I searched 13 crystals of space group Pm that contain boron for one with a maximum atomic spin moment of 1.228 μB, allowing 0.070 μB either way. The maximum atomic spin moment of each candidate came from a separate PBE calculation in VASP. Earlier calculations give the volume per atom for every candidate, listed here:

| candidate | volume per atom (Å³) |
|---|---|
| Fe3CoB4 | 7.9 |
| Fe9Rh3B4 | 10.4 |
| MnCoNi2B4 | 8.0 |
| Fe2NiOsB4 | 8.6 |
| FeCo2NiB4 | 7.8 |
| MnFe3B4 | 8.1 |
| NdFe3B4 | 10.5 |
| Fe3NiB4 | 7.9 |
| TiFe3B4 | 8.7 |
| Fe9Ir3B4 | 10.5 |
| FeCo3B4 | 7.8 |
| Mn3Mo3B4 | 10.2 |
| TaMn3B4 | 9.1 |

For crystals of space group Pm that contain boron, earlier results suggest a trend: the volume per atom and the maximum atomic spin moment tend to rise together, so those with a larger volume per atom mostly have a larger maximum atomic spin moment. This guides which one to pick.

The first candidate is FeCo2NiB4, and its maximum atomic spin moment comes out at 0.426 μB. This is less than the target, which points toward a larger volume per atom. TiFe3B4, with 8.7 Å³, gives 1.756 μB. The last two results, joined by a straight line, reach the target at a volume per atom near 8.3 Å³. MnFe3B4 is the nearest remaining candidate, at 8.1 Å³, and comes out at 1.731 μB. The result is above the target. I therefore moved to a crystal with a smaller volume per atom, namely Fe3CoB4 (7.9 Å³), which gives 1.298 μB. That is close enough to 1.228 μB, so the search stops with this crystal.